The strain normal to the plane of Li2GaRh (F-43m) as a function of biaxial strain in the (001) plane

Using VASP with HSE06, we search for the biaxial strain in the (001) plane giving Li2GaRh (F-43m) a strain normal to the plane of 3.982 %, within 0.400 %. Only the settings -2.4, -1.2, +1.2 and +2.4 % are available for runs.

At +2.4 %, the first result is -3.175 %.

It is known that a crystal that is stretched in a plane usually gets thinner across it. As the current value is too low, the search moves to -1.2 % and obtains 2.152 %.

Drawing a straight line through the last two points puts the target near -2.4 %. We run the closest available setting, -2.4 %, and get 4.038 %.

The target of 3.982 % is thus met within the tolerance after three runs.